Runs with PET-MAD-S 1.6+D3(BJ) in UPET 0.3.1 were made to find the biaxial strain in the (0001) plane at which Mo2TeSe3 (P3m1) had a strain normal to the plane of 0.4 %, within 0.1 %. Runs were possible only at the following settings: -1.6, -0.8, +0.8 and +1.6 %.

At -1.6 %, the first run gave 0.9 %. The current value was too high, and a crystal that is stretched in a plane usually gets thinner across it. Accordingly, -0.8 % was chosen as the next setting. Its run gave 0.4 %. This value was accepted as within the tolerance, which ended the search.